The aim was to find the pressure at which the lattice parameter a of BaGe3SnO9 (P-6c2) reached 6.824 Å, within 0.020 Å. This was answered with PBEsol calculations in VASP. No runs were possible between or beyond the listed settings, which were 0, 4, 8 and 16 GPa.

A first run at 0 GPa gave 6.925 Å. With the value so far too high, the search moved to the side indicated by the physics, because pressure usually shortens the lattice parameters. The run at 8 GPa gave 6.741 Å. A linear estimate from the last two runs put the target at about 4.4 GPa. The run was made at 4 GPa, the nearest available, and gave 6.825 Å. That met the target of 6.824 Å within the tolerance, so the search stopped.